# Setting the volume per atom of TiMnO3 (R-3) through the choice of biaxial strain in the (0001) plane

Which biaxial strain in the (0001) plane gives TiMnO3 (R-3) a volume per atom of 10.874 Å³, within 0.030 Å³? Runs with PET-OMat-S in UPET settle it. Runs can be done only at -4.5, -3, -1.5 and 0 %.

The first run, at -1.5 %, gives 11.085 Å³. The value so far is too high. Since stretching a crystal usually gives it more volume, the next setting is -4.5 %, which gives 10.697 Å³.

The linear estimate from the last two runs is about -3.1 %, so the next run is at -3 %, the closest available setting: 10.890 Å³. The result is close enough to 10.874 Å³, and the search ends here.

The following table gives every run described above, listed in the order of execution.

```
strain (%)  volume per atom (Å³)
-1.5                      11.085
-4.5                      10.697
-3                        10.890
```